This section searches 10 crystals of three elements for a band gap of 0.52 eV, with a tolerance of 0.02 eV. We compute the band gap of one candidate after another with OFR2 in VASP. We take the crystal structures from relaxations carried out beforehand with r2SCAN+rVV10.

The table below gives the known mean atomic mass of each candidate.

| candidate | mean atomic mass (u) |
|---|---|
| SnSb2Te4 (R-3m) | 125 |
| ZrVSe4 (P2/m) | 76 |
| In2Ge2S5 (P-3m1) | 59 |
| ZrTiSe4 (P2/m) | 76 |
| ZrCrSe4 (P2/m) | 77 |
| Al2Ge2S5 (P-3m1) | 40 |
| Sc2Te2Se (R-3m) | 85 |
| ZrHfSe4 (P2/m) | 98 |
| GePb5O8 (P-1) | 88 |
| Ga2Ge2S5 (P-3m1) | 49 |

Earlier results for crystals of three elements show that those with a higher mean atomic mass mostly have a larger band gap. This guides the choice of candidates.

A first calculation, for ZrVSe4, returns 0.00 eV. Since the result falls short of the target, the next candidate has a higher mean atomic mass. We take ZrHfSe4 (98 u) and find 0.53 eV. This is the crystal the search looks for, and the search ends after two runs.